# Finding the right strain along [010] under uniaxial stress for a target band gap in Bi4BrNO4 (C2/m)

My question here is simple: what strain along [010] under uniaxial stress brings the band gap of Bi4BrNO4 (C2/m) to 0.552 eV, give or take 0.010 eV? To find out, I ran PBEsol calculations in VASP. I could only run the calculations at -4.5, -3, -1.5 and 0 %, so the answer has to come from those settings.

The first calculation, at 0 %, comes out at 0.489 eV.

Because I had started at an extreme setting and fallen short, there was only one direction left to go. I moved to −1.5 % and obtained 0.556 eV.

That is close enough to the target of 0.552 eV, so the search ends after two runs.